We search 9 crystals of four elements for one with a formation energy of -3.4110 eV/atom to within 0.1000 eV/atom. Candidates are calculated one after another using PBEsol in GPAW. As a starting point, the table below gives the volume per atom of each candidate, taken from earlier calculations.

```
candidate   structure  volume per atom (Å³)
Pb4TeSeS2        P3m1                 35.52
YScAl2O6        P-3m1                 11.01
AlInAsP           R3m                 24.04
MgCdSn2O6          R3                 12.06
BaCaMg4Sb4       P2/m                 29.73
Mg2Zn3CdO6         Cm                 12.45
ZrHf2TiO8       P-4m2                 10.65
Hg3Ge3B2C2      P-6m2                 16.13
SiGe3Sn2N8         Pm                 13.26
```

Earlier results for crystals of four elements show a tendency for the formation energy to be higher when the volume per atom is larger. This is used to guide the selection.

The search begins with Pb4TeSeS2. Its formation energy is -0.3254 eV/atom. The value exceeds the target, so we turn to a smaller volume per atom and calculate Hg3Ge3B2C2 (16.13 Å³), which yields 0.9939 eV/atom. The result for Hg3Ge3B2C2 moved away from the target, against the rule of thumb, so the volume per atom is not all that counts. The search continues. With the result above the target, we continue with ZrHf2TiO8, whose volume per atom is smaller at 10.65 Å³. It gives -3.3581 eV/atom. This crystal is therefore the one that was sought, and the search ends after three runs.